Problem: find one of 11 crystals that contain niobium with a density of 8.77 g/cm³, allowing 0.30 g/cm³. Calculations use MACE-MPA-0 in MACE, one candidate at a time.

The candidates and their known mean atomic masses:

```
candidate           mean atomic mass (u)
ZrHfNb4C2N4 (C2/m)                  60.1
TaNb7P8 (P2/m)                      67.4
Nb2AsP (Pmm2)                       72.9
Nb2Cd3Sb4 (P-43m)                  112.2
Nb2AsP (P-6m2)                      72.9
Li2TaNbO6 (P4/mmm)                  38.4
ZrNbSi2O8 (I-4)                     30.7
Nb3C2 (Pnma)                        60.5
ZrNbSi2O8 (I-4m2)                   30.7
TaNb2WC2 (P3m1)                     95.8
Ta3Nb3In2 (Pmm2)                   131.4
```

For crystals that contain niobium, earlier results indicate that the density is mostly higher where the mean atomic mass is higher. The choice of candidates follows this trend.

1. For Ta3Nb3In2, the first candidate, the calculation gives 11.62 g/cm³.
2. The value exceeds the target, so the choice moves to a lower mean atomic mass. TaNb2WC2 (95.8 u) gives 11.70 g/cm³.
3. The result for TaNb2WC2 moved away from the target, against the rule of thumb. The mean atomic mass is therefore not the only factor. The search continues. Since the last result was too high, a candidate with a lower mean atomic mass was taken. For ZrHfNb4C2N4 (60.1 u), 8.71 g/cm³ was obtained.

The condition is satisfied, and the search is complete after three runs.